Finding the biaxial strain in the (010) plane at which VWO4 (Cmmm) reaches a target density

The density of VWO4 (Cmmm) is to reach 7.590 g/cm³, within 0.010 g/cm³, by a suitable choice of biaxial strain in the (010) plane. Calculations with PBE in VASP find it. Only the settings -1, -0.5, 0, +0.5 and +1 % can be used for runs.

A first run at +0.5 % yields 7.553 g/cm³. With the value too low and given that stretching a crystal usually lowers its density, the search moves to 0 %. Result: 7.613 g/cm³. Between 0 % and +0.5 % the result passes 7.590 g/cm³, but no available setting lies within the tolerance. Best: 0 %, giving 7.613 g/cm³. A straight line through the two results gives about +0.19 % for 7.590 g/cm³.